WC calculations in GPAW are used to find at which biaxial strain in its plane the band gap of SnO (single layer) equals 2.690 eV, within 0.020 eV. Structures used here come from an earlier relaxation with r2SCAN. Calculations can be carried out only at the following settings: -1.2, 0, +1.2 and +2.4 %.

The first run, at 0 %, gives 3.040 eV. Since the value is too high and a single run gives no direction, a second run follows at +2.4 %, giving 2.677 eV. That result lies within the tolerance, so the search stops here after two runs.